## Identification of a crystal with a specified band gap among crystals that contain magnesium

It is asked which of 11 crystals that contain magnesium has a band gap of 2.34 eV, within 0.10 eV. The band gap is calculated with r2SCAN-L in VASP for one candidate at a time.

For each candidate, the formation energy has already been calculated. The values are given below.

| candidate | structure | formation energy (eV/atom) |
|---|---|---|
| Y3Mg2Al | P-3m1 | -0.2529 |
| MgGeP2 | I-42d | -0.3846 |
| MgZrN2 | P3m1 | -1.4802 |
| CaMg3 | Fm-3m | -0.0525 |
| MgTiN2 | P3m1 | -1.3885 |
| Mg2AlCuS4 | I-42m | -1.2631 |
| Mg4CdSe3S2 | I-4m2 | -1.3245 |
| MgS | wurtzite | -1.6062 |
| Ca2MgSe3 | Cc | -1.7243 |
| MgHfN2 | P3m1 | -1.5680 |
| MgCu3O4 | Pm-3m | -1.1885 |

Among crystals that contain magnesium, earlier results indicate that the band gap is mostly smaller where the formation energy is higher. The candidates are selected with this in mind. The calculation is first performed for MgGeP2, yielding a band gap of 1.69 eV. To raise the result, a crystal with a lower formation energy is required, and MgCu3O4, with -1.1885 eV/atom, is selected. It gives 0.00 eV. For MgCu3O4, the result departs from the target instead of approaching it. The formation energy therefore cannot be the sole guide, and the search goes on. Since the value falls short of the target, a candidate with a lower formation energy is chosen, namely Ca2MgSe3 (-1.7243 eV/atom). The calculation yields 3.32 eV. A straight line through the last two points meets the target at a formation energy of about -1.5661 eV/atom. The candidate nearest to this among those left is MgHfN2 (-1.5680 eV/atom), which gives 2.65 eV. From a straight line through the two most recent results, a formation energy of about -1.4957 eV/atom is expected to meet the target. The next candidate is MgZrN2, whose formation energy of -1.4802 eV/atom comes closest, and the result is 2.40 eV. This crystal meets the target of 2.34 eV within the tolerance and is thus the one that was sought. The search required five runs.